The aim is to find the share of Hf replaced by Ti that brings the lattice parameter c of HfO2 (P4_2/nmc) to 5.270 Å, within 0.004 Å. This is done by a sequence of calculations with PBE in VASP. The settings open to calculation are restricted to 0, 25, 50, 75 and 100 %.

The first run, at 100 %, gives 5.314 Å.

The first run was made at the outermost setting available, and the value it gave lies above the target. Only settings on one side therefore remain, and the next run is made at 75 %, which gives 5.268 Å. This is within the tolerance, and the search ends.